Which of the 13 crystals of two elements reaches a Young's modulus of 161 GPa, within 8 GPa? The candidates are calculated in turn with CHGNet 0.3.0, using the chgnet package.

The volume per atom of each candidate is known from earlier calculations and is listed in the following table.

```
candidate	structure	volume per atom (Å³)
ZnAu	CsCl type	16.3
Mg2Sn	antifluorite	26.4
YSb	rock salt	30.0
AuPd3	Cmmm	16.0
ZnCu	CsCl type	13.0
Ga2O3	R-3	10.6
NbGe2	P6_222	16.5
VRu	CsCl type	13.7
LaP	rock salt	27.1
Si3N4	P6_3/m	10.6
NbSi2	P6_222	14.8
WO3	P4/nmm	14.5
YBi	rock salt	32.0
```

Since earlier results for crystals of two elements show that a larger volume per atom mostly comes with a lower Young's modulus, the candidates are chosen with this in mind.

Starting with NbSi2, the Young's modulus is found to be 77 GPa. The result falls short of the target. The next candidate therefore has a smaller volume per atom: Ga2O3 (10.6 Å³), which gives 162 GPa. The result falls within the tolerance, and the search among the crystals stops here after two runs.